Target: a Debye temperature of 177.0 K, within 10.0 K. Candidates: 15 crystals that contain tantalum. Method: PET-OMAD-S in UPET 0.3.1, one candidate per run. For each candidate, the volume per atom is known from earlier calculations. The values are as follows.

| candidate | volume per atom (Å³) |
|---|---|
| TaV4 (C2/m) | 13.941 |
| TaNbTe5 (Pm) | 34.509 |
| Ta3Nb5N8 (Imm2) | 10.443 |
| Ti2TaSi6 (C222) | 13.977 |
| TaSi5Ge6 (Pmm2) | 21.887 |
| Sc3Ta3AlGaN2 (Amm2) | 15.229 |
| Ta4BC (I422) | 13.011 |
| TaNbV2O10 (P4) | 13.248 |
| Hf3Ta2N5 (C2/m) | 10.976 |
| TaNbSb2 (Cm) | 20.722 |
| TaVSe5 (P-1) | 20.803 |
| TaVS5 (P-1) | 18.396 |
| TaAs (I4_1md) | 17.081 |
| HfTaWC3 (P3m1) | 11.068 |
| ZrTa3Si4 (Pmm2) | 16.188 |

The choice follows a trend from earlier results for crystals that contain tantalum: where the volume per atom is larger, the Debye temperature is mostly lower. For TaSi5Ge6, the first candidate, the Debye temperature is 289.2 K. This is too high, so a crystal with a larger volume per atom is next: TaNbTe5, with 34.509 Å³. It gives 183.8 K. The tolerance is met. The search is complete after two runs.